### Adjusting pressure to reach a set lattice parameter a for TiPd4Ge (P-6m2)

At which pressure does the lattice parameter a of TiPd4Ge (P-6m2) reach 4.2985 Å, within 0.0030 Å? This is answered with PBEsol calculations in VASP 6.6.1. Calculations can be carried out only at the following settings: 0, 3, 6 and 9 GPa.

At 0 GPa, the first run gives 4.3396 Å.

It is known that pressure usually shortens the lattice parameters. With the current value too high, the search moves to 3 GPa, and the run returns 4.3190 Å.

A straight line through the last two runs reaches the target at about 6.0 GPa. The nearest available setting is 6 GPa, which gives 4.2999 Å.

This is within the tolerance of the target, and the search ends.